Which of the 14 crystals that contain carbon has a mean nearest-neighbour distance of 2.005 Å, to within 0.040 Å? The mean nearest-neighbour distance is calculated for one candidate at a time with r2SCAN+rVV10 in the unnamed plane-wave code. Below, the candidates are listed together with their mean atomic mass, which is known beforehand.

```
candidate              mean atomic mass (u)
CuCNO (Cm)                             26.4
MgCO3 (R-3c)                           16.9
Sc2BC2 (I4/mmm)                        24.9
SiSnPbC (R3m)                          91.5
Te3H8C16 (P2_12_12_1)                  21.6
NiPd5C2 (C2)                           76.9
HCCl2 (P2_1/c)                         21.0
ZrC (NiAs type)                        51.6
HfSi2C3 (P3m1)                         45.1
ZnFeC2O6 (R-3)                         24.1
Si6PbC7 (R3m)                          32.8
H8C16O3 (P2_12_12_1)                    9.2
GePb5C4 (R3m)                         115.7
K2PtC2 (P-3m1)                         59.5
```

Earlier results for crystals that contain carbon show that those with a higher mean atomic mass mostly have a larger mean nearest-neighbour distance, and this guides the choice of the next candidate.

The calculation for SiSnPbC, the first candidate, yields a mean nearest-neighbour distance of 2.233 Å.

Since the value is too high, NiPd5C2 is tried next because of its lower mean atomic mass of 76.9 u. Its result is 1.981 Å.

This crystal meets the target of 2.005 Å, which concludes the search after two runs.